The mean nearest-neighbour distance of HfCu2P2 (P-3m1) as a function of biaxial strain in the (0001) plane

Problem: determine the biaxial strain in the (0001) plane that gives HfCu2P2 (P-3m1) a mean nearest-neighbour distance of 2.364 Å ± 0.001 Å. Method: r2SCAN, as run in the unnamed code. The admissible settings are -1.5, -1, -0.5 and 0 %, and no values between them are computed.

The first run, at 0 %, gives 2.371 Å.
The value so far is too high. Since stretching a crystal usually moves its atoms apart, the next setting is −0.5 %, which gives 2.364 Å.
The target is reached within the tolerance after two runs, and the search ends here.